From a set of 11 crystals of space group P-3m1, a crystal with a volume per atom of 13.223 Å³, within 0.400 Å³, is to be found. For this, vdW-DF-cx calculations in VASP are carried out on one candidate after another.

For all candidates, the mean atomic mass is available beforehand, as listed below.

```
candidate  mean atomic mass (u)
In2PN                      68.7
Al2PN                      24.7
CrCuTe2                    92.7
Hf2TiN3                    74.5
LiCrTe2                    78.5
Ti3Cu2Mo                   61.1
Hf2TiSi3                   81.5
CrAuTe2                   126.0
Ti3Al2Mo                   48.9
Ge2As2Te5                 103.7
Ga2PN                      46.1
```

Earlier results for crystals of space group P-3m1 show that those with a higher mean atomic mass mostly have a larger volume per atom. This guides the choice of candidates.

For Ti3Cu2Mo, the first candidate, the result is 14.463 Å³.

Because the result lies above the target, the choice falls on a crystal with a lower mean atomic mass, namely Ti3Al2Mo (48.9 u). The calculated value is 15.713 Å³.

The result for Ti3Al2Mo departs from the expected trend and lies further from the target. This indicates that the mean atomic mass alone does not govern the outcome. The search proceeds nonetheless. To bring the result down, a candidate with a lower mean atomic mass is needed. The next calculation is for Al2PN, with a mean atomic mass of 24.7 u, and gives 11.752 Å³.

This is below the target, so a crystal with a higher mean atomic mass is taken next. The choice is Ga2PN, whose mean atomic mass is 46.1 u, and it gives 13.025 Å³.

This satisfies the tolerance, so the crystal is the one sought. The search required four runs in total.